## A crystal with a chosen entropy at 298 K among crystals of two elements

Using PBEsol in Quantum ESPRESSO 7.5, we calculate the entropy at 298 K of 12 crystals of two elements one after another until one reaches 43.46 J/(K·mol of atoms) within 1.00 J/(K·mol of atoms).

We collect the volume per atom of the candidates, taken from earlier calculations, in the following table.

| candidate | structure | volume per atom (Å³) |
|---|---|---|
| RuP4 | P2_1/c | 15.169 |
| ZrSe | WC type | 19.409 |
| AlCl3 | R-3c | 19.994 |
| CuPd | CsCl type | 12.982 |
| TaAs | I4_1md | 17.075 |
| ZnSe | zinc blende | 22.282 |
| IrMo | Pmma | 14.493 |
| HfB | rock salt | 13.781 |
| ZnO | rock salt | 9.713 |
| MgB2 | P6/mmm | 9.476 |
| NaBr | rock salt | 26.071 |
| PbCl2 | fluorite | 27.609 |

In earlier results for crystals of two elements, the entropy at 298 K is mostly higher where the volume per atom is larger. This guides which candidate we examine next.

The search begins with ZrSe, which yields 29.56 J/(K·mol of atoms).

Since the result is too low, the next candidate has a larger volume per atom. For NaBr (26.071 Å³), we obtain 43.17 J/(K·mol of atoms).

The result identifies this crystal as the one sought.